Calculations with GLLB-SC, run in GPAW, are used here to find which of 13 crystals that contain sulfur has an effective hole mass of 0.304 mₑ, within a tolerance of 0.030 mₑ, testing one candidate at a time. The crystal structures used here had been relaxed beforehand with a different method, PBE.

Here is the band gap for each candidate, as found in earlier calculations.

```
candidate            band gap (eV)
Pb2SeS (Imma)                  1.0
In2SeS (Pmn2_1)                2.2
Ge2SeS (Pmm2)                  0.3
HfTiS4 (P2_12_12)              1.2
Zn3CdSe2S2 (P3m1)              1.6
TiSn3TeS7 (R3m)                0.4
Li2CuTeS3I (Cm)                2.2
Cs2Al2SO3 (R-3m)               6.6
Hf3PtS8 (R-3m)                 1.0
MgSnPb4Se4S2 (P2/m)            0.5
Cd4SeS3 (P-43m)                1.9
ZnCd4HgS6 (Cm)                 1.8
MgZn2CdSe2S2 (Cmm2)            2.7
```

For crystals that contain sulfur, earlier results suggest a useful rule: where the band gap is larger, the effective hole mass is mostly larger too. This helps decide which candidate to try.

For Cs2Al2SO3, tried first, the effective hole mass is 2.329 mₑ.

The last result lies above the target, which calls for a smaller band gap. The candidate Pb2SeS, at 1.0 eV, yields 0.161 mₑ.

Joining the last two results with a straight line points to a band gap near 1.4 eV. The closest remaining candidate is HfTiS4, at 1.2 eV, which yields 0.307 mₑ.

That result lies within the tolerance, which makes this crystal the one being sought. The search ends after three runs.